A search among crystals of the Cu3Au type for a chosen mean nearest-neighbour distance

The question was which of 12 crystals of the Cu3Au type had a mean nearest-neighbour distance of 2.6443 Å, within 0.0400 Å. The mean nearest-neighbour distance was calculated for one candidate at a time with CHGNet 0.3.0 in the chgnet package. The search made use of the mean atomic mass, known for every candidate, as listed in the following table.

\begin{tabular}{lr}
\hline
candidate & mean atomic mass (u) \\
\hline
MnPt3 & 160.04 \\
Cu3Au & 96.90 \\
Ru3Mo & 99.79 \\
FeIr3 & 158.13 \\
CaSn3 & 99.05 \\
CaPb3 & 165.42 \\
Ni3Pd & 70.62 \\
Cd3Pd & 110.91 \\
Pt3Pb & 198.11 \\
VPt3 & 159.05 \\
NiCu3 & 62.33 \\
La3Tl & 155.28 \\
\hline
\end{tabular}

The choice was guided by earlier results for crystals of the Cu3Au type, in which a higher mean atomic mass mostly went with a larger mean nearest-neighbour distance.

1. The search began with Cd3Pd, which gave 3.0096 Å.
2. As the result lay above the target, Ni3Pd was taken next for its lower mean atomic mass of 70.62 u, and it gave 2.5682 Å.
3. The result was too low. A candidate with a higher mean atomic mass was therefore chosen, CaSn3 at 99.05 u, and it gave 3.3917 Å.
4. Since the result was too high, the next candidate was chosen with a lower mean atomic mass. This was Cu3Au (96.90 u), which gave 2.6676 Å.

This was the crystal that had been sought, and the search ended there.